Among 9 films that contain niobium, we look for one whose density of states near the Fermi level comes to 0.76 states/eV per atom, with a tolerance of 0.02 states/eV per atom. We compute the density of states near the Fermi level candidate by candidate, using PBE in Quantum ESPRESSO. From earlier calculations, I already know the mean nearest-neighbour distance of every candidate:

```
candidate,crystal structure,film,mean nearest-neighbour distance (Å)
NbIr3(111),Cu3Au type,6.8 Å,2.7059
Hf3NbN4(100),C2/m,5.2 Å,2.1048
Nb3CN2(010),Immm,8.8 Å,2.1570
NbW2Mo(010),Imm2,6.8 Å,2.7226
Nb2CN(100),C2/m,6.7 Å,2.1452
TaNb2N3(10-10),P-62m,13.4 Å,2.1471
Nb3B2(100),P4/mbm,6.2 Å,2.1346
ZrNb3C4(11-20),R-3m,6.4 Å,2.1294
NbW(100),Cmmm,6.5 Å,2.6631
```

For films that contain niobium, earlier results link a larger mean nearest-neighbour distance to a higher density of states near the Fermi level in most cases, and this guides the choice.

For the first candidate, NbW(100), we obtain 1.84 states/eV per atom. Because the result is too high, we move to a smaller mean nearest-neighbour distance and choose Hf3NbN4(100) (2.1048 Å). Its result is 0.77 states/eV per atom. The search stops here, after two runs, because this crystal meets the target closely enough.